The share of P replaced by As that brings the lattice parameter a of CaAgP (P-62m) to 7.1569 Å ± 0.0100 Å is sought, using PBEsol in CP2K 2026.2. Permitted settings for the runs are 0, 33.3, 66.7 and 100 %. Intermediate values are not available.

The search begins at 0 %, with a result of 6.9616 Å. The opening run at the end of the available range fell short of the target. With one side excluded, 66.7 % is tried next. It gives 7.0883 Å. Not far enough yet. A run further on, at 100 %, gives 7.1582 Å. With this result inside the tolerance, the search ends. It took three runs.